To find the crystal among 10 crystals of space group P4mm that contain tin whose maximum zone-centre phonon frequency without LO shift is 108.6 cm⁻¹, within 5.0 cm⁻¹, the candidates were calculated one by one with UPET 0.3.1 at the PET-OMAD-S level. The table below gives the mean nearest-neighbour distance for each candidate, taken from earlier calculations.

| candidate | mean nearest-neighbour distance (Å) |
|---|---|
| Cu3Sn2Bi3 | 2.912 |
| InAg9AuSn | 2.889 |
| Cu3Ag3Sn2 | 2.725 |
| SnPbO3 | 2.138 |
| Ga3Cu3Sn2 | 2.693 |
| Ge2Sn2SeS | 2.748 |
| In3Cu3Sn2 | 2.856 |
| InAuSn2 | 3.054 |
| InCuSn | 2.889 |
| CaSc2Sn2 | 2.889 |

Among crystals of space group P4mm that contain tin, previous results suggest that when the mean nearest-neighbour distance is larger, the maximum zone-centre phonon frequency without LO shift is mostly lower, so this relation was used to select candidates.

1. The search begins with Cu3Ag3Sn2, for which the calculation gives 165.9 cm⁻¹.
2. The value is above the target, so the search moves to a candidate with a larger mean nearest-neighbour distance. This is In3Cu3Sn2, whose mean nearest-neighbour distance is 2.856 Å, and it gives 131.2 cm⁻¹.
3. The last two results give a straight line that reaches the target at a mean nearest-neighbour distance of roughly 2.941 Å, and Cu3Sn2Bi3, whose mean nearest-neighbour distance of 2.912 Å is nearest among those left, gives 131.7 cm⁻¹.
4. This does not fit the rule of thumb, since the result for Cu3Sn2Bi3 is further from the target, which means that more than the mean nearest-neighbour distance is involved, and the search continues. Because the last result is too high, InAuSn2 was taken next, as its mean nearest-neighbour distance of 3.054 Å is larger, and the calculation gives 112.1 cm⁻¹.

This is close enough to the target of 108.6 cm⁻¹, so this crystal is the one that was sought, found after four runs.